Which pressure brings the lattice parameter c of Sr2TiSnO6 (Pmm2) to 3.956 Å, within 0.003 Å? r2SCAN+D3(BJ)-ATM calculations in the unnamed code give the answer. Calculations can be done at 0, 2.5, 5 and 7.5 GPa and at no other settings.

First run at 0 GPa: 4.003 Å. The value so far is too high. Since pressure usually shortens the lattice parameters, the next run uses 5 GPa, which gives 3.957 Å. That is close enough to the target of 3.956 Å, and the search stops after two runs.